Among 9 crystals of three elements, a crystal with a minimum direct gap within 0.2 eV of 4.5 eV is sought. Each candidate is calculated in turn with HSE06@PBE, using GPAW. The crystal structures were relaxed beforehand with r2SCAN.

The table below gives the known mean atomic mass of every candidate.

```json
[
  {"candidate": "LiInTe2", "structure": "I-42d", "mean atomic mass (u)": 94.2},
  {"candidate": "Cs2SiF6", "structure": "Fm-3m", "mean atomic mass (u)": 45.3},
  {"candidate": "Si5Ge6Sn", "structure": "Pm", "mean atomic mass (u)": 57.9},
  {"candidate": "ZnCd5Te6", "structure": "P31m", "mean atomic mass (u)": 116.1},
  {"candidate": "CdHgS2", "structure": "Cm", "mean atomic mass (u)": 94.3},
  {"candidate": "GaTlS2", "structure": "I4/mcm", "mean atomic mass (u)": 84.6},
  {"candidate": "Al5In3P8", "structure": "P3m1", "mean atomic mass (u)": 45.4},
  {"candidate": "NaReO4", "structure": "I4_1/a", "mean atomic mass (u)": 45.5},
  {"candidate": "SnSiO4", "structure": "Pnc2", "mean atomic mass (u)": 35.1}
]
```

Since earlier results for crystals of three elements mostly pair a higher mean atomic mass with a smaller minimum direct gap, the candidates are chosen accordingly.

1. The search begins with ZnCd5Te6. Its minimum direct gap is 1.5 eV.
2. This is too low, so a crystal with a lower mean atomic mass is next: LiInTe2, with a mean atomic mass of 94.2 u. It gives 2.1 eV.
3. This lies below the target. With its lower mean atomic mass of 57.9 u, Si5Ge6Sn is calculated next and gives 0.9 eV.
4. Contrary to the rule of thumb, Si5Ge6Sn lies further from the target. The mean atomic mass alone does not decide the result, and the search goes on. Being below the target, this calls for a lower mean atomic mass. SnSiO4, at 35.1 u, gives 4.5 eV.

This crystal satisfies the tolerance and is the one looked for, and the search concludes after four runs.